**Selecting crystals of space group Fm-3m that contain molybdenum by longitudinal speed of sound**

Calculations with EAM in LAMMPS, done one candidate at a time, are used to find which of 8 crystals of space group Fm-3m that contain molybdenum has a longitudinal speed of sound of 5.77 km/s within 0.02 km/s.

Earlier calculations give the volume per atom of each candidate, as listed below.

| candidate | volume per atom (Å³) |
|---|---|
| WMo3 | 15.8 |
| TaMo3 | 16.1 |
| FeMo3 | 14.7 |
| AgMo3 | 16.4 |
| NiMo3 | 14.9 |
| Ta3Mo | 17.3 |
| Ti3Mo | 17.2 |
| W3Mo | 15.9 |

Earlier results for crystals of space group Fm-3m that contain molybdenum show that those with a larger volume per atom mostly have a lower longitudinal speed of sound. This guides the choice among the candidates. WMo3 comes first. Its longitudinal speed of sound is 6.19 km/s. Since the result exceeds the target, TaMo3 follows, its volume per atom being larger at 16.1 Å³. The result is 5.76 km/s. That value meets the target of 5.77 km/s, so this crystal is the one looked for.